The task is to pick, from 10 crystals of three elements, a crystal whose maximum zone-centre phonon frequency without LO shift is 701.91 cm⁻¹, within 20.00 cm⁻¹. The maximum zone-centre phonon frequency without LO shift is computed with PBEsol in VASP, one candidate after another.

Earlier calculations give the volume per atom for every candidate, listed below.

```
candidate         volume per atom (Å³)
Al8SbAs7 (Pmm2)                 23.669
Ga2BAs3 (P3m1)                  19.595
NaLiS (P6_3/mmc)                17.385
SrZn2As2 (P-3m1)                21.884
VInO4 (C2/m)                    13.853
KYS2 (R-3m)                     25.055
InCu3O2 (Cmce)                  15.549
Ti2Al3Co (P4mm)                 14.406
Zr3HfO8 (I-42m)                 11.021
NaAgCl2 (R-3m)                  21.040
```

Earlier results show that, for crystals of three elements, those with a larger volume per atom mostly have a lower maximum zone-centre phonon frequency without LO shift. The choice of candidates follows this. First up is InCu3O2, and its maximum zone-centre phonon frequency without LO shift is 630.55 cm⁻¹. The value is below the target. A crystal with a smaller volume per atom is needed, so I took Ti2Al3Co (volume per atom of 14.406 Å³), and it gives 380.77 cm⁻¹. Against the trend, Ti2Al3Co ends up further from the target. That means the volume per atom does not account for everything. Since the result is too low, I moved to a crystal with a smaller volume per atom, namely Zr3HfO8 (11.021 Å³), which gives 694.18 cm⁻¹. With this result the crystal counts as a match for 701.91 cm⁻¹, and no further candidates need to be checked.